We search among 15 crystals of space group P-6m2 for a crystal with a volume per atom of 24.052 Å³, within 0.600 Å³. We calculate the volume per atom for one candidate at a time with optB88-vdW in CP2K. We list the known mean atomic mass of the candidates below.

```json
[
  {"candidate": "Sc2AlSb3", "mean atomic mass (u)": 80},
  {"candidate": "PbBiAsI2", "mean atomic mass (u)": 149},
  {"candidate": "NbWSe4", "mean atomic mass (u)": 99},
  {"candidate": "ZnSnS2", "mean atomic mass (u)": 62},
  {"candidate": "HfSeS", "mean atomic mass (u)": 97},
  {"candidate": "SiGe", "mean atomic mass (u)": 50},
  {"candidate": "ZnSi4PbN2", "mean atomic mass (u)": 52},
  {"candidate": "ReSnSe4", "mean atomic mass (u)": 103},
  {"candidate": "Sc2AlAs3", "mean atomic mass (u)": 57},
  {"candidate": "TiMoGe2", "mean atomic mass (u)": 72},
  {"candidate": "HgSnS2", "mean atomic mass (u)": 96},
  {"candidate": "ZnPbS2", "mean atomic mass (u)": 84},
  {"candidate": "ScZn2Se3F", "mean atomic mass (u)": 62},
  {"candidate": "CdSnS2", "mean atomic mass (u)": 74},
  {"candidate": "TaW3S8", "mean atomic mass (u)": 82}
]
```

Among crystals of space group P-6m2, earlier results indicate that the mean atomic mass and the volume per atom mostly rise together, with a higher mean atomic mass pointing to a larger volume per atom. This guides the search.

ZnSi4PbN2 comes first, with a calculated volume per atom of 16.920 Å³.

The value falls short of the target. We therefore choose TiMoGe2, whose mean atomic mass is higher at 72 u, and obtain 16.499 Å³.

Contrary to the rule of thumb, TiMoGe2 takes the value further from the target. The mean atomic mass evidently does not decide the outcome alone, and the search goes on. Since the result is too low, the next candidate has a higher mean atomic mass. HfSeS (97 u) gives 23.819 Å³.

This crystal is therefore the one we look for, and the search ends.